For ScAlInN3 (P3m1), the biaxial strain in the (0001) plane was sought at which the minimum direct gap equalled 2.12 eV to within 0.01 eV. The runs used PBEsol in VASP 6.6.1. The set of settings at which runs could be made was restricted to -1, -0.5, 0, +0.5 and +1 %.

The first run, at 0 %, gave 2.18 eV.

The value was above the target. Since one run gave no direction, a second run followed at +1 %, giving 2.26 eV.

The previous step moved away from the target, so the search turned to -1 %, on the other side. This gave 2.09 eV.

A straight line through the last two runs reached the target at about -0.65 %. The nearest setting available was -0.5 %, which gave 2.14 eV.

No available setting met the tolerance. Settings -1 % and -0.5 % were neighbours whose results bracketed the target of 2.12 eV, yet both fell outside the tolerance. The closest result, 2.14 eV, came from -0.5 %. Linear interpolation between them placed the target at about -0.70 %.